### The density across crystals of two elements: a search for a set value

This search looks for a crystal with a density of 5.007 g/cm³, within 0.300 g/cm³, among 13 crystals of two elements. Each candidate is calculated separately with AM05 as implemented in VASP.

Known values of the mean atomic mass are available for all candidates and are given in the following table.

```
candidate,mean atomic mass (u)
CuPt (P4/nmm),129.3
NaCl (rock salt),29.2
InPd (CsCl type),110.6
LaRu2 (cubic Laves),113.7
AlCl (rock salt),31.2
SrMg2 (P6_3/mmc),45.4
BN (zinc blende),12.4
In2Au (antifluorite),142.2
InAs (zinc blende),94.9
AlN (wurtzite),20.5
BeTe (zinc blende),68.3
SiO2 (P6_422),20.0
ScTe (NiAs type),86.3
```

Earlier results show that for crystals of two elements the density is mostly higher when the mean atomic mass is higher. The choice of candidates follows this trend.

1. InAs is calculated first. Its density is 5.539 g/cm³.
2. Since the value exceeds the target, the search moves to a lower mean atomic mass and takes ScTe (86.3 u). Its result is 5.783 g/cm³.
3. For ScTe, the result departs from the target instead of approaching it. This indicates that the mean atomic mass does not account for everything. The search continues nonetheless. With the value too high, the next choice is SrMg2, whose mean atomic mass of 45.4 u is lower. The calculation gives 2.368 g/cm³.
4. From the last two results, a linear estimate locates the target at a mean atomic mass of about 77.0 u. BeTe, at 68.3 u, is the closest candidate left and gives 5.102 g/cm³.

The calculation for BeTe yields 5.102 g/cm³ and thereby meets the target, after four runs.